### How the shortest interatomic distance of Ga2O3 (corundum) responds to isotropic strain

This search looks for the isotropic strain that brings the shortest interatomic distance of Ga2O3 (corundum) to 1.956 Å. A deviation of up to 0.003 Å is accepted. All runs use LDA in the unnamed code. Only the settings 0, +0.75, +1.5, +2.25 and +3 % were available for the runs.

We begin at 0 %. The result is 1.911 Å. The result so far is too low. It is known that stretching the lattice lengthens the bonds. The next run therefore uses +0.75 %. It gives 1.925 Å.

A linear estimate from the last two points puts the target near +2.41 %. We run at +2.25 %, the closest setting available. The result is 1.955 Å. The result falls within the tolerance. In total, the search took three runs.

All runs are collected in the following table. They appear in the order in which they were carried out.

| strain (%) | shortest distance (Å) |
|---|---|
| 0 | 1.911 |
| 0.75 | 1.925 |
| 2.25 | 1.955 |